Picking a candidate from crystals that contain chlorine by band gap

Among 16 crystals that contain chlorine, we want one whose band gap is 5.79 eV, within 0.20 eV. The band gap is calculated for each candidate in turn, with PBE+D3(BJ) in Quantum ESPRESSO 7.5. The crystal structures had been relaxed beforehand with PBE. Here is the known mean atomic mass for every candidate.

```
candidate       structure  mean atomic mass (u)
LiCl             wurtzite                  21.2
Ag6IClO2           P4/mmm                  84.2
Na3BrCl2            P-6m2                  36.6
Cs2RbCl3           I4/mmm                  76.3
RbClO3                R3m                  33.8
Na3BrCl2             Immm                  36.6
Ag6TeSCl2              C2                  87.8
CsBa2PCl2           P-6m2                  84.9
Bi4PClO4             C2/m                  96.6
Bi6Sb2AsPCl2O8         P1                  90.1
CsCl            CsCl type                  84.2
Bi3SbPClO4             Cm                  87.9
NaLiBrCl              R3m                  36.3
Na6IClO2           P4/mmm                  33.2
BaCSNCl            P2_1/m                  46.2
LaClO              P4/nmm                  63.5
```

Within crystals that contain chlorine, the band gap is mostly smaller when the mean atomic mass is higher, based on earlier results. We lean on that here.

Starting with Bi4PClO4, we get a band gap of 0.46 eV. Since the value is too low, we try Na6IClO2, which has a lower mean atomic mass of 33.2 u. Result: 2.00 eV. That is too low, so we move to a crystal with a lower mean atomic mass: LiCl, at 21.2 u. It gives 5.92 eV. So this is the one, and the search ends here.